At what strain along [0001] under uniaxial stress does the transverse strain of Ge3Sn (P3m1) come to -0.41 %, within 0.05 %? The runs below, done with LDA in VASP, answer this. I should say that runs are possible at -2.4, -1.2, +1.2 and +2.4 % and at nothing in between.

At -2.4 %, the first calculation gave 0.49 %. The value so far is too high. Since a crystal that is stretched in one direction usually shrinks across it, the next setting belongs on the side that corrects this, so I tried -1.2 %, which gives 0.25 %.

A linear estimate from the last two runs gives about +2.1 %. The next run was therefore at +2.4 %, the nearest available setting, with a result of -0.44 %. This result is close enough to -0.41 %, so no further runs are needed. The search took three runs in total.